**Which strain along [001] under uniaxial stress brings the density of Co3Rh3W2 (Amm2) to a set value?**

Which strain along [001] under uniaxial stress gives Co3Rh3W2 (Amm2) a density of 13.922 g/cm³, to within 0.010 g/cm³? Runs with PBEsol in VASP 6.6.1 settle the question. For this task, you pick your runs from 0, +1, +2 and +3 % and from nothing else.

Run one uses 0 % and returns 13.993 g/cm³.

The current value is too high. From physics we know that stretching a crystal usually lowers its density, so +2 % is the sensible next choice. It yields 13.865 g/cm³.

The last two runs, joined by a straight line, suggest about +1.1 %. The closest available choice is +1 %, and it yields 13.929 g/cm³.

This lies within the tolerance, so the search stops.